We seek the pressure at which LiNiSO (R3m) has a density of 4.28 g/cm³, within 0.03 g/cm³. The calculations use PBE in SIESTA. We can run the calculation at 0, 4, 8 and 16 GPa, and at no other setting.

The search begins at 0 GPa. This gives 4.06 g/cm³.

The value so far is too low. We know that pressure raises the density. The next setting is therefore 8 GPa. It gives 4.45 g/cm³.

From the last two runs, a straight line gives about 4.5 GPa. We take 4 GPa, the nearest setting. It returns 4.27 g/cm³.

This is close enough. The search is complete after three runs.